# Finding the right strain along [100] under uniaxial stress for a target uniaxial stress in Ba2ZrTaO6 (P4/mmm)

My question here is simple: what strain along [100] under uniaxial stress brings the uniaxial stress of Ba2ZrTaO6 (P4/mmm) to -5.44 GPa, give or take 0.50 GPa? To find out, I ran MACE-MPA-0 calculations in MACE 0.3.16. Only the following settings could be computed: -2, -1, +1 and +2 %.

The first calculation, at -1 %, comes out at -2.50 GPa.

So far the value was too high. It is well established that more stretching needs more tensile stress, so the next setting to try was -2 %, and it gave -5.27 GPa.

Since this is within the tolerance, there was no need for another run.